# Searching aluminium vacancies in crystals that contain antimony for a target defect formation energy

Which of 9 aluminium vacancies in crystals that contain antimony has a defect formation energy of 2.5 eV, within 0.1 eV? The defect formation energy is calculated with r2SCAN in VASP, one candidate at a time.

Earlier calculations provide these outward shifts of the neighbours for the candidates:

<table>
<tr><th>candidate</th><th>crystal structure</th><th>defect</th><th>mean outward shift of neighbours (Å)</th></tr>
<tr><td>Al3SbAsP</td><td>P3m1</td><td>Al vacancy (next to 3 P and 1 Sb), cell of 23 atoms</td><td>0.014</td></tr>
<tr><td>AlGa2Sb3</td><td>P3m1</td><td>Al vacancy, cell of 23 atoms</td><td>-0.228</td></tr>
<tr><td>AlB3Sb2P2</td><td>Cmm2</td><td>Al vacancy, cell of 31 atoms</td><td>-0.243</td></tr>
<tr><td>AlGa2Sb2P</td><td>P3m1</td><td>Al vacancy, cell of 23 atoms</td><td>-0.259</td></tr>
<tr><td>Al3Ga2Sb5</td><td>R3m</td><td>Al vacancy (site 1 of 3), cell of 29 atoms</td><td>-0.260</td></tr>
<tr><td>Al6Sb3AsP2</td><td>Pmm2</td><td>Al vacancy (site 1 of 6), cell of 23 atoms</td><td>0.074</td></tr>
<tr><td>Al3SbAs2</td><td>P3m1</td><td>Al vacancy (site 3 of 6), cell of 35 atoms</td><td>0.026</td></tr>
<tr><td>Al3In3Sb4As2</td><td>P3m1</td><td>Al vacancy (site 2 of 3), cell of 47 atoms</td><td>-0.130</td></tr>
<tr><td>AlBSb2</td><td>R3m</td><td>Al vacancy, cell of 27 atoms</td><td>-0.315</td></tr>
</table>

For aluminium vacancies in crystals that contain antimony, earlier results show outward shift of the neighbours and defect formation energy mostly rising together. A larger outward shift of the neighbours therefore points to a higher defect formation energy.

For the Al vacancy in Al6Sb3AsP2, the first candidate, the defect formation energy comes out as 4.7 eV. Since the result lies above the target, the Al vacancy in Al3In3Sb4As2 comes next, with a smaller outward shift of the neighbours of -0.130 Å. Its value is 3.0 eV. Linear estimate: an outward shift of the neighbours of about -0.190 Å. Nearest remaining candidate: the Al vacancy in AlGa2Sb3, at -0.228 Å, giving 2.5 eV. That matches the target of 2.5 eV, so this is the crystal sought. The search ends after three runs.